A target density of states near the Fermi level among films that contain silicon

Among 16 films that contain silicon, we look for a density of states near the Fermi level of 0.324 states/eV per atom, within 0.010 states/eV per atom. Calculations with r2SCAN in the unnamed code handle one candidate at a time.

The mean nearest-neighbour distance of every candidate is known from previous calculations. Here they are.

| candidate | crystal structure | film | mean nearest-neighbour distance (Å) |
|---|---|---|---|
| ThGaSi(100) | I-4m2 | 6.2 Å | 2.649 |
| SiSn2C(11-20) | R3m | 7.7 Å | 2.116 |
| Ti2Si3Ge(100) | C2 | 6.4 Å | 2.537 |
| W2MoSi5Ge(010) | Cm | 9.1 Å | 2.526 |
| TiNiSi4(11-20) | R-3m | 5.5 Å | 2.326 |
| NiPtSiGe(010) | P2_1/m | 5.3 Å | 2.301 |
| TiSi2(110) | Fddd | 4.1 Å | 2.432 |
| CoNiSi2(001) | P2_1 | 13.4 Å | 2.294 |
| ThPd2Si2(100) | I4/mmm | 10.4 Å | 2.556 |
| MoSiGe(110) | I4mm | 11.5 Å | 2.565 |
| TiSi(010) | Cmmm | 12.6 Å | 2.639 |
| VSi2(11-20) | P6_222 | 7.5 Å | 2.447 |
| CoNiSi4(001) | C2/m | 12.9 Å | 2.282 |
| Si3Ge2SnC2(11-20) | P3m1 | 5.4 Å | 2.056 |
| CoNi2RuSi2Ge2(001) | – | 9 Å, Ru at the surface | 2.347 |
| Co2PdSi6(10-10) | P-3m1 | 6.5 Å | 2.281 |

Earlier results for films that contain silicon show a pattern. Those with a larger mean nearest-neighbour distance mostly have a higher density of states near the Fermi level. That helps steer the search.

The first candidate is Si3Ge2SnC2(11-20). Its density of states near the Fermi level comes out at 0.308 states/eV per atom.

The result is too low. The next pick is SiSn2C(11-20), with a larger mean nearest-neighbour distance of 2.116 Å. It returns 0.321 states/eV per atom.

That makes this crystal the answer. It took two runs to find it.